## Films that contain thorium screened for a target density of states near the Fermi level

Here the question is which of 11 films that contain thorium reaches a density of states near the Fermi level of 0.370 states/eV per atom within 0.040 states/eV per atom, answered by calculating one candidate at a time with PBEsol in the unnamed plane-wave code. Earlier calculations provide the mean nearest-neighbour distance of each candidate, as given in the table below.

| candidate | crystal structure | film | mean nearest-neighbour distance (Å) |
|---|---|---|---|
| ThTl3(111) | Cu3Au type | 8.2 Å | 3.2485 |
| ThCd2(11-20) | – | 8 Å, Th at the surface | 3.0524 |
| ThBi2(100) | P4/nmm | 4.5 Å | 3.0967 |
| Th2ZnCu3(10-11) | – | 10 Å, Zn at the surface | 2.6406 |
| ThCu2(10-11) | – | 10 Å, Cu at the surface | 2.6138 |
| ThAgPO(100) | – | 8 Å, Th at the surface | 2.3868 |
| Th3Y2N5(001) | – | 13 Å, Y at the surface | 2.3603 |
| ThAg2(11-20) | P6/mmm | 7.2 Å | 2.9064 |
| Th3LaZn2(110) | Fmm2 | 9.7 Å | 2.9561 |
| Th2Co3NiAs4(100) | – | 8 Å, Ni at the surface | 2.4173 |
| ThRu2B2(001) | Fddd | 5.0 Å | 2.1483 |

Among films that contain thorium, a larger mean nearest-neighbour distance has mostly gone with a higher density of states near the Fermi level in earlier results, and the choice of candidates follows this trend. First in line is Th3LaZn2(110), yielding 1.213 states/eV per atom. Too high. A crystal with a smaller mean nearest-neighbour distance is chosen, ThRu2B2(001) (2.1483 Å), and gives 0.368 states/eV per atom. This crystal is therefore the one sought, and the search ends here.